# Setting the volume per atom of HfTiPb2O6 (P4/mmm) by adjusting the pressure

Using PBEsol in Quantum ESPRESSO, we look for the pressure that brings the volume per atom of HfTiPb2O6 (P4/mmm) to 13.0 Å³, within 0.1 Å³. The runs are restricted to 0, 5, 10, 15 and 20 GPa. No other settings can be used.

The search begins with a run at 20 GPa, giving 11.9 Å³.

The current value is too low. It is known that pressure lowers the volume per atom, so 10 GPa is the sensible next step. The run at 10 GPa gives 12.4 Å³.

Drawing a straight line through the last two results puts the target at roughly -2.0 GPa. We therefore run at 0 GPa, the closest setting available, and get 13.0 Å³.

The result lies within the tolerance, which ends the search after three runs.